### Finding the biaxial strain in the (111) plane that gives GeFe2O4 (spinel) a wanted density

This entry determines, by PET-OMat-S calculations in UPET, the biaxial strain in the (111) plane at which GeFe2O4 (spinel) attains a density of 5.51 g/cm³ within 0.01 g/cm³. For this question I am restricted to runs at -3, -2, -1 and 0 %.

I start at -2 % and obtain 5.44 g/cm³.

The value so far is too low. Since stretching a crystal usually lowers its density, I move to -3 %, which gives 5.50 g/cm³.

This result lies close enough to 5.51 g/cm³, and the search ends after two runs.